We seek the biaxial strain in the (010) plane at which the mean nearest-neighbour distance of HfSi2GeO8 (Pm) reaches 1.82 Å within 0.01 Å, using calculations with PBEsol in VASP. The accessible settings are limited to -1.5, 0, +1.5 and +3 %.

Starting at 0 %, the result is 1.84 Å. −1.5 % is chosen next because the value is too high and stretching a crystal usually moves its atoms apart. It gives 1.82 Å. The result matches the target of 1.82 Å within tolerance, and no further runs are needed.